Calculations with optB88-vdW in SIESTA 5.4.2 are used to find the shear strain between [11-20] and [1-100] at which Ga4InN5 (R3m) has a minimum direct gap of 0.491 eV, to within 0.007 eV. The crystal structures had been relaxed with PBE before these calculations. The choice is limited to 0, +1.5, +3 and +4.5 %, because runs were possible only at these settings.

We start at 0 %, which gives 0.628 eV.
With the first run at the limit of the range and its value too high, only the settings on the far side were left to try. +1.5 % came next and gave 0.583 eV.
The last two runs give a linear estimate of about +4.6 %. The nearest setting to this is +4.5 %, where the result is 0.487 eV.
The result lies close enough to 0.491 eV to count as a match, and the search stopped here.